We want to find the share of N replaced by C at which TiN (rock salt) has a density of states near the Fermi level of 0.34 states/eV per atom, give or take 0.01 states/eV per atom. The runs use LDA in CP2K 2026.2. The set of settings that can be run is fixed to 0, 25, 50, 75 and 100 %.

Our first setting is 100 %, which gives 0.15 states/eV per atom. With the first run at the end of the range already too low, every remaining candidate lies on one side. The workflow picks 50 % and obtains 0.30 states/eV per atom. A straight line through the last two runs reaches the target at about 37 %. The nearest available setting is 25 %, which gives 0.34 states/eV per atom. This is within the tolerance of the target, so the search stops here.